We want the pressure at which the mean nearest-neighbour distance of PdMoTe4 (P-3m1) reaches 2.6934 Å, within 0.0006 Å, and we find it with LDA calculations in SIESTA. Here the calculations cover 0, 0.5, 1, 1.5 and 2 GPa and no other settings.

We start at 0 GPa and get 2.7054 Å.

Right now we are too high. Here the physics helps: pressure usually brings the atoms closer together. That points us to 0.5 GPa, which gives 2.7022 Å.

A straight line through our last two results says about 1.87 GPa. We pick 2 GPa, the setting nearest to it, and get 2.6933 Å.

That falls inside the tolerance around the target, and we are done after three runs.